Searching crystals of space group P3m1 for a target Debye temperature

We search 13 crystals of space group P3m1 for one with a Debye temperature of 750 K, within 20 K. Each candidate is calculated in turn with PET-MAD-S 1.6 in UPET.

Here are the mean nearest-neighbour distances of the candidates, from calculations done before.

\begin{tabular}{lr}
\hline
candidate & mean nearest-neighbour distance (Å) \\
\hline
InCuTe2 & 2.6487 \\
TaWC & 2.1439 \\
MgCd3Se2S2 & 2.5482 \\
MgCu7Se2S6 & 2.2655 \\
ZnCdHgSe3 & 2.5602 \\
AlGa7Sb4As4 & 2.5126 \\
Nb2VCN2 & 2.1737 \\
Al6PN5 & 1.9220 \\
Ga6SbAs3N2 & 2.2205 \\
Cd2HgTeS2 & 2.5986 \\
NbSi2C3 & 1.9288 \\
CdSiBi2 & 2.7346 \\
Ga3In2AuSb6 & 2.6842 \\
\hline
\end{tabular}

For crystals of space group P3m1, earlier results suggest that as the mean nearest-neighbour distance rises, the Debye temperature tends to fall. That helps in choosing which candidate to try.

First we calculate TaWC and obtain 402 K. That falls short. A crystal with a smaller mean nearest-neighbour distance is next, namely Al6PN5 at 1.9220 Å, giving 788 K. A linear estimate from the last two results places the target near a mean nearest-neighbour distance of 1.9438 Å. The closest remaining candidate is NbSi2C3, with 1.9288 Å. It gives 739 K. This crystal meets the target of 750 K, so the search stops after three runs.